### Dependence of the density of YPtBi (half-Heusler) on strain along [001] under uniaxial stress

A target density of 11.106 g/cm³ for YPtBi (half-Heusler), within 0.005 g/cm³, is approached by varying the strain along [001] under uniaxial stress, with each run computed using PBEsol in GPAW. The accessible settings were limited to -0.8, 0, +0.8 and +1.6 %, and no intermediate values were considered.

At 0 %, a value of 11.175 g/cm³ is obtained. +0.8 % was tried next, because the value so far was too high and stretching a crystal usually lowers its density. It gave 11.139 g/cm³.

A linear estimate from the last two runs places the target near +1.53 %, so the closest available setting, +1.6 %, is used next and yields 11.104 g/cm³. The target of 11.106 g/cm³ is thus met within the tolerance, and no further runs were required.